Target elastic constant C33 among crystals of space group P4/mmm that contain palladium

The task is to find, among 11 crystals of space group P4/mmm that contain palladium, a crystal with an elastic constant C33 of 226.59 GPa, within 5.00 GPa. Candidates are calculated one at a time with PET-OMat-S in UPET. For each candidate, the formation energy from previous calculations is given in the table below.

```
candidate  formation energy (eV/atom)
CoNi2Pd                        0.0166
Fe2CoPd5                      −0.0684
FePd3                         −0.0980
HgPd                          −0.1652
FeNi6Pd                       −0.0327
Y2ZnPdSn4                     −0.5473
NiPd2Sn                       −0.3671
FePd                          −0.0563
Fe5Co3Pd2                     −0.0406
ZnAl3Pd12                     −0.5429
InAuPd2                       −0.4427
```

In earlier results for crystals of space group P4/mmm that contain palladium, the elastic constant C33 is mostly higher when the formation energy is higher. This relation is used to select the next candidate.

The first candidate is Y2ZnPdSn4, with a calculated elastic constant C33 of 95.66 GPa. Since the value falls short of the target, a crystal with a higher formation energy is chosen next. This is CoNi2Pd, at 0.0166 eV/atom, which gives 253.95 GPa. Drawing a straight line through the two latest results gives a formation energy of roughly −0.0809 eV/atom. Among the candidates left, Fe2CoPd5 (−0.0684 eV/atom) is closest and gives 203.04 GPa. Linear estimation from the last two results places the target near a formation energy of −0.0291 eV/atom. The closest remaining candidate is FeNi6Pd, at −0.0327 eV/atom, which gives 260.90 GPa. From a straight line through the last two results, the target corresponds to a formation energy of about −0.0539 eV/atom. The nearest candidate left is FePd, with −0.0563 eV/atom. It gives 228.57 GPa. This matches the target within the tolerance, so this crystal is the one sought.